# Mean nearest-neighbour distance of LuPO4 (I4_1/amd) as a function of pressure

The task is to find the pressure at which the mean nearest-neighbour distance of LuPO4 (I4_1/amd) reaches 1.6766 Å, within 0.0020 Å. PBE+D3 calculations in CP2K 2026.2 provide the answer. The setup permits calculations at 0, 5, 10 and 15 GPa and at no other settings.

A first calculation at 15 GPa returns 1.6421 Å. The current result is too low, and pressure usually brings the atoms closer together. The search therefore tries 5 GPa next and obtains 1.6629 Å.

A linear estimate from the last two results points to roughly -1.6 GPa, so the next run goes to 0 GPa, the closest available setting, and returns 1.6759 Å. This is close enough to 1.6766 Å to meet the tolerance, so no further runs follow.

All runs described so far appear in the table below in the order they were made.

```
pressure (GPa)  mean nearest-neighbour distance (Å)
15                                           1.6421
5                                            1.6629
0                                            1.6759
```